**Finding the thickness of a hydrogen-capped film with (111) faces that gives Si (diamond) the band gap we want**

Our goal here is a band gap of 1.19 eV for Si (diamond), within 0.02 eV. We vary the thickness of a hydrogen-capped film with (111) faces and calculate each setting with r2SCAN in VASP. Before these calculations, we relax the crystal structures with a different method, PBEsol. Here the calculations cover 9.4, 12.6, 15.7 and 18.8 Å and no other settings.

We begin with 15.7 Å, which gives 1.10 eV. That is too low, and one run doesn't tell us which way to go, so we try 12.6 Å next, which gives 1.19 eV. The run at 12.6 Å gives 1.19 eV, and that meets the target.